# Matching a target transverse speed of sound across crystals of space group P-42m

This page follows a search among 9 crystals of space group P-42m for a transverse speed of sound of 2.38 km/s, within 0.06 km/s. Each candidate gets its own r2SCAN calculation in VASP. The table below lists the volume per atom of each candidate from earlier calculations.

| candidate | volume per atom (Å³) |
|---|---|
| Ga4SbAs2P | 23.53 |
| Al4SbAs2P | 23.78 |
| Al4Bi2SbAs | 28.92 |
| Si5GeSn2 | 23.76 |
| Al4SbAsP2 | 23.14 |
| In4SbAsP2 | 28.64 |
| Si5Sn2Pb | 25.73 |
| Cd4TeSe2S | 29.49 |
| In4SbAs2P | 29.38 |

The choice of candidates follows earlier results for crystals of space group P-42m, in which those with a larger volume per atom mostly show a lower transverse speed of sound.

We start with Cd4TeSe2S, which gives 1.66 km/s. This is too low, so we move to a crystal with a smaller volume per atom: Si5Sn2Pb, with 25.73 Å³. It gives 3.04 km/s. This is too high, so we move to a crystal with a larger volume per atom: In4SbAsP2, with 28.64 Å³. It gives 2.36 km/s. This is the crystal we look for, and no further candidates are needed.